Here is the question. At which biaxial strain in the (100) plane does the strain normal to the plane of Hf2SiSnO8 (I-4m2) reach -0.70 %, within 0.10 %? We answer it with SevenNet-l3i5 calculations in SevenNet 0.13.0. The catch is that runs exist for -2, -1, +1 and +2 % and for nothing in between.

The search begins at +2 %, which gives -1.44 %.
The value came out too low. What we know is that a crystal that is stretched in a plane usually gets thinner across it. So +1 % is the sensible next step. It gives -0.67 %.
This is close enough to -0.70 %. We are done, after two runs.
An interpolation between the runs puts exactly -0.70 % at roughly +1.04 %.